This problem asks for the biaxial strain in its plane that brings the ionisation energy of HfIN (single layer) to 5.22 eV, within 0.03 eV. Each run is a PBEsol calculation in VASP 6.6.1. A run may be performed at each of the settings -2, -1, 0, +1 and +2 %, but at no other setting.

The first run, at 0 %, gives 4.97 eV. The value is too low, and with only one run the direction is undetermined. The second run, at +1 %, gives 5.10 eV. The straight line through the two most recent results meets the target at roughly +1.9 %. At +2 %, the nearest setting available, the result is 5.23 eV. The result agrees with the target of 5.22 eV within the tolerance, so the search is complete after three runs.

The runs described above are listed in the table below, in the order in which they were carried out.

```
strain (%)  ionisation energy (eV)
0                             4.97
1                             5.10
2                             5.23
```